# How the thickness of a film with (11-20) faces changes the mean nearest-neighbour distance of Zn2BeTeSe2 (P3m1)

The target is a mean nearest-neighbour distance of 2.3260 Å for Zn2BeTeSe2 (P3m1). A deviation of up to 0.0020 Å is acceptable. We change the thickness of a film with (11-20) faces and calculate with PBEsol in the unnamed code. Keep in mind that only a few settings are available. They are 4, 6, 8 and 9.9 Å.

Let us start with 6 Å. The result is 2.3150 Å. The result is below the target. We do not yet know the direction to move. We try 9.9 Å and get 2.3267 Å. The result is close enough to the target of 2.3260 Å. We can stop the search now.